This search targets a mean nearest-neighbour distance of 2.6611 Å (within 0.0010 Å) for HfTeS (single layer), varying the biaxial strain in its plane. All runs use PBEsol in VASP. Runs can be performed at 0, +1.2, +2.4 and +3.6 %, but not at any intermediate setting.

We start at 0 %, which gives 2.6348 Å. Given that stretching a crystal usually moves its atoms apart, we step from a result that is too low to +1.2 %. There we find 2.6432 Å. By a linear estimate the target lies near +3.8 %. The nearest setting we can use is +3.6 %, which gives 2.6615 Å. The result falls within the tolerance, and no further runs are needed.